### On the biaxial strain in the (010) plane required for a given mean nearest-neighbour distance of AlGa4P5 (Imm2)

The task is to find the biaxial strain in the (010) plane at which the mean nearest-neighbour distance of AlGa4P5 (Imm2) reaches 2.362 Å, within 0.002 Å. This is answered by calculations with PET-OMat-S in UPET. The settings for which runs can be made are limited to -1.5, -1, -0.5 and 0 %. Values between or beyond these cannot be calculated.

Starting at 0 %, the calculation gives 2.382 Å. The result so far is too high, and since stretching a crystal usually moves its atoms apart, the setting −0.5 % is the appropriate next step. It gives 2.375 Å. A straight line through the last two runs reaches the target at about −1.43 %. The nearest available setting is −1.5 %, which gives 2.359 Å. Since the results at −1.5 % and −0.5 % enclose the target, −1 % is chosen next, between the two. The result is 2.367 Å. The target of 2.362 Å lies between the results for −1.5 % and −1 %, which are neighbouring settings, but neither result is within the tolerance. The closer of the two is −1.5 %, with 2.359 Å. A straight line between the two results reaches the target at about −1.31 %.